**Pressure and the band gap of LaScAl2O6 (P4/mmm)**

For LaScAl2O6 (P4/mmm), the pressure is varied until the band gap lies within 0.01 eV of 2.06 eV. The band gap at each setting is calculated with PBE in FLEUR MaX-R8.1. Runs are available only at 0, 5, 10 and 15 GPa.

Run 1 at 5 GPa: 2.00 eV. Since the result lies below the target and the direction of change is not yet known, a second run follows at 15 GPa: 2.06 eV. The value falls inside the tolerance, and the search ends here.